At which strain along [001] under uniaxial stress does the minimum direct gap of AlInB2P4 (Amm2) reach 0.31 eV, within 0.01 eV? This is answered here by calculations with AM05 in VASP. All structures were first relaxed with PBEsol. Only then were the listed properties calculated, with a different method. Calculations are available only at the following settings: -1, 0, +1 and +2 %.

We begin at 0 %, where the calculation gives 0.33 eV. Too high so far. A second point is needed to see the direction, and the run at -1 % gives 0.31 eV. This meets the target within the tolerance, and the search stops after two runs.